This search goes through 13 crystals that contain magnesium to find a band gap of 2.723 eV, within 0.200 eV. We calculate the band gap with PBEsol+U in VASP for one crystal at a time. Before these calculations, the crystal structures were relaxed with PBE.

For every candidate, we already know the mean atomic mass, listed here:

| candidate | mean atomic mass (u) |
|---|---|
| Mg3Zn2O5 (R-3m) | 28.37 |
| MgTiO3 (R-3) | 24.03 |
| MgZn3S4 (R-3m) | 43.59 |
| MgZn3Se4 (R-3m) | 67.04 |
| MgZn3O4 (I-42m) | 35.56 |
| MgZn2O3 (Cmc2_1) | 33.84 |
| MgCd2CuO4 (P3m1) | 47.08 |
| MgZnCd2O4 (P3m1) | 47.31 |
| MgCdCo4O8 (F-43m) | 35.75 |
| GdMgHgPt (F-43m) | 144.31 |
| MgZnF4 (P-42_1m) | 27.61 |
| MgCoF4 (Cmmm) | 26.54 |
| MgZn2Cd3O6 (Cm) | 49.02 |

The choice follows a trend from earlier results for crystals that contain magnesium: those with a higher mean atomic mass mostly have a smaller band gap.

For MgZn2Cd3O6, the first candidate, the calculated band gap is 0.422 eV. Since the value is too low, we choose MgTiO3, with a lower mean atomic mass of 24.03 u. The calculation gives 3.854 eV. A linear estimate from the last two results points to a mean atomic mass near 32.27 u. The closest remaining candidate is MgZn2O3 (33.84 u), which yields 1.891 eV. The last two points, on a straight line, place the target near a mean atomic mass of 29.68 u. We choose Mg3Zn2O5, whose mean atomic mass of 28.37 u comes closest, and obtain 3.018 eV. The search ends here without a match. The results so far, together with the rule that guides the search, place the wanted crystal at a mean atomic mass between 28.37 u and 33.84 u, but none of the untried candidates falls in that range. The closest result is that of Mg3Zn2O5, at 3.018 eV.